We seek, among 10 crystals that contain oxygen, a crystal whose density is 4.40 g/cm³ to within 0.09 g/cm³. Each candidate is calculated in turn using SevenNet-l3i5 in SevenNet. Each candidate's mean atomic mass, known in advance, is given below.

| candidate | structure | mean atomic mass (u) |
|---|---|---|
| Zn6AlGa3O12 | Pm | 37.29 |
| CaCoO2 | P4/mmm | 32.75 |
| YAgO2 | R-3m | 57.19 |
| LuY2ScO6 | P3m1 | 49.37 |
| BaSrTi2O6 | I4mm | 41.67 |
| Ca2TaBiO6 | P2_1/c | 56.61 |
| ScTaPb2O6 | Pmm2 | 73.63 |
| HfRuSn2O6 | Fm-3m | 61.30 |
| CsYO2 | P6_3/mmc | 63.45 |
| ZrHf2GeO8 | C2/m | 54.07 |

In earlier results for crystals that contain oxygen, crystals with a higher mean atomic mass mostly have a higher density. This rule, which applies to crystals that contain oxygen, directs the search. The first candidate is HfRuSn2O6. Its density comes out as 7.68 g/cm³. The value exceeds the target, so the choice moves to a lower mean atomic mass. Zn6AlGa3O12 (37.29 u) gives 5.42 g/cm³. The result exceeds the target. We therefore choose CaCoO2, whose mean atomic mass is lower (32.75 u), and obtain 4.45 g/cm³. This crystal is the one sought, and the search ends.